Adjusting strain along [100] under uniaxial stress to reach a set volume per atom for Ge2TeSe (Pmc2_1)

Calculations with rev-vdW-DF2 in VASP 6.6.1 serve to determine the strain along [100] under uniaxial stress at which Ge2TeSe (Pmc2_1) reaches a volume per atom of 25.933 Å³, within 0.010 Å³. Calculations can be carried out only at the following settings: -3.6, -2.4, -1.2 and 0 %.

The first run, at 0 %, gives 26.073 Å³. It is known that stretching a crystal usually gives it more volume. With the current value too high, the search moves to −2.4 %, and the run returns 25.955 Å³.

A run further on, at −3.6 %, follows because the last step went the right way but stopped short. It gives 25.907 Å³. None of the available settings gives a result within the tolerance. The target of 25.933 Å³ falls between the results of the neighbouring settings −3.6 % and −2.4 %. −2.4 % is the closer of the two, with 25.955 Å³, and a straight line between both results meets the target at about −2.9 %.